At which biaxial strain in the (001) plane does the strain normal to the plane of ZrTiO4 (Pmn2_1) reach -3.4 %, within 0.3 %? Calculations with PBEsol in GPAW 26.7.0 answer this. Runs are possible only at -2, -1, +1 and +2 %.

The search begins at -2 %, which gives 2.4 %. So far the value is too high. It is known that a crystal that is stretched in a plane usually gets thinner across it. This points to +1 % as the next setting. The result is -1.6 %. The linear estimate from the last two runs is about +2.3 %. The next run uses the nearest available setting, +2 %, and gives -3.2 %. The result is close enough to the target. No further runs are needed.